For MgTe (zinc blende), the thickness of a film with (110) faces is changed until the ionisation energy comes to 6.145 eV, within 0.009 eV. Method: rSCAN. Program: VASP. Geometries were not relaxed here. They were taken from a relaxation with PBE. Runs are available only at 6.9, 11.5, 16.1 and 20.7 Å.

The first run is at 16.1 Å. It gives 6.163 eV. This is above the target. To find the direction, a second run is made at 11.5 Å. It gives 6.140 eV. This meets the target of 6.145 eV. No further runs.